Among 10 crystals that contain aluminium, we look for one with a formation energy of −2.7911 eV/atom, to within 0.0300 eV/atom. Candidates are calculated one after another with PBE in VASP 6.6.1.

For each candidate, the mean nearest-neighbour distance is already available from previous calculations:

| candidate | structure | mean nearest-neighbour distance (Å) |
|---|---|---|
| AlCoAgIr | F-43m | 2.64 |
| Al2GaInN4 | P1 | 1.95 |
| Al2CuPt | Cm | 2.57 |
| Al2Ga3In3N8 | P3m1 | 1.99 |
| Al2Ga3SbAs3P | Cm | 2.47 |
| LiAl | Fd-3m | 2.75 |
| Al4CoNi | P4/nmm | 2.45 |
| Mg2Al2O5 | P-1 | 1.81 |
| Al4NiPtIrRu | Pmmm | 2.56 |
| Al5GaAs2P4 | Pm | 2.40 |

Among crystals that contain aluminium, a larger mean nearest-neighbour distance has mostly gone with a higher formation energy in earlier results. The search uses this as a guide.

For Al2Ga3In3N8, the first candidate, the calculated formation energy is −0.3994 eV/atom. The last result is too high, so the next candidate has a smaller mean nearest-neighbour distance: Mg2Al2O5, with 1.81 Å. It gives −2.8043 eV/atom. This is the crystal that was looked for. The search took two runs.